Picking one of the crystals that contain beryllium by its minimum direct gap

Here we ask which of 8 crystals that contain beryllium comes within 0.1 eV of a minimum direct gap of 0.5 eV. Calculations with LDA in the unnamed plane-wave code are run for one candidate after another.

Earlier calculations provide the formation energy of every candidate, as listed here.

| candidate | structure | formation energy (eV/atom) |
|---|---|---|
| Zn3BeCd4Te8 | Pm | -0.34 |
| Zn3BeCd4Se8 | Pm | -0.58 |
| Be2Cd2HgTe5 | R3m | -0.23 |
| Zn3BeCd4O8 | Pm | -1.51 |
| Zn3BeCd4S8 | Pm | -0.78 |
| MgZn3Be2Se6 | P31m | -0.79 |
| ZnBe5O6 | Cm | -2.78 |
| Be5CdO6 | Cm | -2.62 |

Earlier results for crystals that contain beryllium show that those with a higher formation energy mostly have a smaller minimum direct gap. We use this to guide the choice among the candidates.

The search opens with Zn3BeCd4S8, whose calculated minimum direct gap is 1.5 eV. We are too high, which points to a crystal with a higher formation energy. With -0.23 eV/atom, Be2Cd2HgTe5 fits, and it gives 0.5 eV. That makes this crystal the one we wanted, and the search is done.